Calculations with r2SCAN in VASP are used to determine the thickness of a film with (0001) faces at which SiO2 (P3_221) has a mean nearest-neighbour distance of 1.5919 Å, within 0.0007 Å. Runs can be carried out at 7.3, 9.1, 10.9 and 12.7 Å, and at no other settings.

A first calculation is made at 10.9 Å and gives 1.5889 Å. This is below the target, and a single run does not show in which direction to move, so a second run is made at 9.1 Å. It gives 1.5843 Å. The previous step was in the wrong direction. A run on the opposite side, at 12.7 Å, yields 1.5923 Å. This lies within the tolerance, and the search ends.